Using VASP 6.6.1 with PBEsol, several runs were made to find the strain along [001] under uniaxial stress at which CuWO4 (P-1) has a density of 7.659 g/cm³, allowing a difference of 0.007 g/cm³. Calculations can only be carried out at the following settings: 0, +1, +2 and +3 %.

The search starts at +2 %, where the result is 7.710 g/cm³.

The current result is too high. From physics it is known that stretching a crystal usually lowers its density. Following this, the next run used +3 % and gave 7.660 g/cm³. This is within the tolerance of the target, so the search ends here.